Search over biaxial strain in its plane for a chosen electron affinity of Sb2Te2O (single layer)

For Sb2Te2O (single layer), the biaxial strain in its plane is varied until the electron affinity reaches 3.472 eV within 0.005 eV. All runs use HSE06@PBE in GPAW 26.7.0. Before these calculations, all structures had been relaxed with PBE. Only the settings -1.5, -0.75, 0, +0.75 and +1.5 % are supported for runs.

The search starts at 0 %, where the result is 3.513 eV. The result lies above the target. To find the direction, a second run at -1.5 % is needed, and it gives 3.563 eV. From the last two runs, a linear estimate places the target at about +1.23 %. At +1.5 %, the nearest setting available, the result is 3.472 eV. That lies within the tolerance, which ends the search.